There are 14 crystals of space group P3m1 that contain carbon to choose from, and the aim is a formation energy of 0.74 eV/atom, within 0.07 eV/atom. Each candidate's formation energy is computed separately at the PBEsol level in VASP. Previous calculations provide the volume per atom for all of the candidates. These values are given below.

```
candidate    volume per atom (Å³)
SrHg2CO                      18.6
VWC2                         11.8
CrWCN                         9.2
Si5GeSnC5                    12.5
ZrMoCS                       13.8
PtSi5SnC5                    12.3
Si4Sn3C5                     14.7
TaNbC                        13.7
Al5Ga5As2C6                  13.9
TaNb2CN2                     10.8
Ti2Ta3Sn2C3                  17.3
Pb3C5                        14.9
GeSn4C                       26.5
TaNbCrMoC2                   12.3
```

For crystals of space group P3m1 that contain carbon, previous results indicate that the formation energy tends to be higher when the volume per atom is larger. This tendency informs which candidate is tried.

1. The first candidate is TaNb2CN2, whose formation energy comes out at -1.03 eV/atom.
2. As the result falls short of the target, the next candidate should have a larger volume per atom. Ti2Ta3Sn2C3, with 17.3 Å³, yields 0.47 eV/atom.
3. Of the candidates not yet calculated, SrHg2CO, with a volume per atom of 18.6 Å³, lies nearest to the linear estimate of 18.5 Å³. It gives -0.13 eV/atom.
4. Against expectation, SrHg2CO lies further from the target than before, which shows that the volume per atom alone does not decide the outcome. We proceed with the search. The next candidate, GeSn4C, has a larger volume per atom, namely 26.5 Å³, since the last result was too low. Its value is 0.73 eV/atom.

The target of 0.74 eV/atom is matched to within the tolerance, and the search among the crystals stops here.